The goal is a band gap of 2.947 eV, within 0.100 eV. There are 13 crystals that contain gallium to choose from, and each is calculated with optB88-vdW in VASP 6.6.1 only when needed. The crystal structures were relaxed beforehand with r2SCAN, a different method from the one used for these values.

Each candidate's mean atomic mass is given below. It does not need to be calculated:

```
candidate      structure  mean atomic mass (u)
GaSb              P4/mmm                  95.7
Ga2HgTe4             I-4                 121.5
Ga3In2P5           I-4m2                  59.4
Ga2PN                 Cm                  46.1
Al2Ga2SiO8          C2/m                  26.9
Ga3In2As5          I-4m2                  81.3
ScAl4GaIn2O12         P1                  32.2
Ga3In2Sb5          I-4m2                 104.8
Ga2HgSe4             I-4                  93.7
Sc2AlGaSe6            Cm                  66.0
LaGa2BiO6          I-42m                  58.3
ScGaO3                Cm                  32.5
GaAlN2             P-4m2                  31.2
```

Among crystals that contain gallium, earlier results show that a higher mean atomic mass mostly goes with a smaller band gap. We use this to choose the next candidate.

As a first candidate, Ga2HgSe4 gives 0.903 eV.

That is too low, so the next candidate should have a lower mean atomic mass: Ga2PN, with 46.1 u. It gives 0.000 eV.

Moving to Ga2PN took the value away from the target. Since mean atomic mass does not tell the whole story, the search continues. Since the result is too low, we pick a crystal with a lower mean atomic mass, namely Al2Ga2SiO8 (26.9 u), and get 3.771 eV.

Next, a linear estimate from the last two results gives a mean atomic mass of about 31.1 u, so GaAlN2 (31.2 u) is calculated. It gives 2.933 eV.

Since the result lies within the tolerance, the search is over and this crystal is the one sought.